The target is a band gap of 2.49 eV, within 0.10 eV, among 11 crystals that contain magnesium. Each candidate is calculated separately with LDA in FLEUR. These calculations use structures previously relaxed with PBEsol. The table lists the known mean atomic mass of every candidate.

| candidate | structure | mean atomic mass (u) |
|---|---|---|
| Mg2CdBi2 | P-3m1 | 116 |
| Na4MgCdCl8 | P2/m | 37 |
| MgZnTe2 | P-4m2 | 86 |
| MgIn | CsCl type | 70 |
| Mg3CdO4 | Pm-3m | 31 |
| MgHgSe2 | P3m1 | 96 |
| Ba2MgWO6 | Fm-3m | 58 |
| CaMgO2 | P4/mmm | 24 |
| MgSe | wurtzite | 52 |
| SrMg2Bi2 | P-3m1 | 111 |
| Mg4ZnCdO6 | Pm | 31 |

The choice is guided by earlier results for crystals that contain magnesium: where the mean atomic mass is higher, values of band gap are mostly lower.

First comes MgZnTe2, which gives 1.42 eV.

Too low. Moving to a lower mean atomic mass, the next candidate is MgSe (52 u), which yields 2.40 eV.

That meets the target of 2.49 eV, and the search stops after two runs.